Using HSE06 in VASP 6.6.1, I search for the share of Br replaced by I at which the band gap of CsCdBr3 (cubic perovskite) equals 0.64 eV, within 0.04 eV. The geometries were fixed in advance by a relaxation with r2SCAN, and these calculations used them as they were. The settings at which I am able to carry out runs are 0, 33.3, 66.7, 83.3 and 100 %.

I start with a run at 33.3 % and obtain 1.29 eV. Since the result lies above the target and one run says nothing about the direction, I add a run at 66.7 %, which gives 0.87 eV. The linear estimate from the last two runs puts the target at about 85 %. The nearest setting I can use is 83.3 %, and there I get 0.66 eV. That is close enough to the target of 0.64 eV, and I stop after three runs.